Which of 8 crystals of space group Pa-3 has a band gap of 2.61 eV, within 0.10 eV? The band gap is calculated for one candidate at a time, with r2SCAN+rVV10 in the unnamed plane-wave code. The volume per atom of each candidate is known from earlier calculations and is listed below.

| candidate | volume per atom (Å³) |
|---|---|
| NiSe2 | 17.0 |
| ZrTe2 | 30.2 |
| MoSe2 | 20.6 |
| TaSe2 | 21.3 |
| Te2C | 35.3 |
| Se2C | 29.4 |
| VTe2 | 25.7 |
| CS2 | 26.0 |

Earlier results for crystals of space group Pa-3 show that those with a larger volume per atom mostly have a larger band gap. This guides the choice of candidates. We start with NiSe2, which gives 0.00 eV. Since the value is too low, we turn to Se2C, with a larger volume per atom of 29.4 Å³. The result is 2.61 eV. This crystal is the one that was looked for, and the search ends here.